For MgZn (P6_3/mmc), we look for the biaxial strain in the (0001) plane at which the strain normal to the plane equals 1.11 % within 0.20 %. Each run uses PBEsol in VASP 6.6.1. Our calculations admit no settings other than -2, -1, +1 and +2 %.

The search opens with a run at +2 %. It yields −1.86 %. So far the value is too low. Given that a crystal that is stretched in a plane usually gets thinner across it, the search turns to +1 %, where the calculation yields −0.96 %. From a linear estimate through the last two points, the target lies at about −1.3 %. At −1 %, the closest available setting, the calculation gives 1.08 %. Here the result reaches the target of 1.11 % within the tolerance, and the search ends.